I search 16 crystals of space group Imm2 for an electronic permittivity of 9.3, within 0.3, calculating each candidate in turn with PBE in VASP. The table gives the band gap of each candidate, taken from earlier calculations.

```
candidate,band gap (eV)
NaLi2N3O6,2.19
Si2N2O,4.69
NaNO2,2.45
LiNO2,2.14
BaSrZr2O6,3.46
Al2Ga3AsP4,1.41
BaTiSnPbO6,2.48
AlB2N3,3.07
Mg4HgTe5,1.33
Al3As2P,1.47
AlGaInP3,1.36
Al3Ga2As2P3,1.51
ScAlGaN3,1.64
LaScAl2O6,3.70
LuYGaN3,1.18
Mg3ZnO4,2.41
```

Earlier results for crystals of space group Imm2 show that those with a larger band gap mostly have a smaller value of electronic permittivity. I use this to choose the next candidate.

1. For Mg4HgTe5, the first candidate, the electronic permittivity comes out as 6.7.
2. That is too low, so I take a crystal with a smaller band gap next: LuYGaN3, whose band gap is 1.18 eV. It gives 9.5.

This is the crystal I was looking for, so the search ends here.